Tuning the lattice parameter a of RbF (rock salt) by share of Rb replaced by Cs

Target: lattice parameter a of RbF (rock salt) equal to 5.7151 Å, within 0.0200 Å. The share of Rb replaced by Cs needed is found from PBEsol calculations in Quantum ESPRESSO. Runs are possible only at the following settings: 0, 25, 50, 75 and 100 %.

A first run at 100 % gives 5.9456 Å. 50 % was chosen next, because the first run, made at one end of the range, had given a value that was too high and left settings on only one side. It gave 5.7982 Å.

The linear estimate is about 22 %. Nearest setting: 25 %. Result: 5.7093 Å. This meets the target of 5.7151 Å within the tolerance. No further runs were made.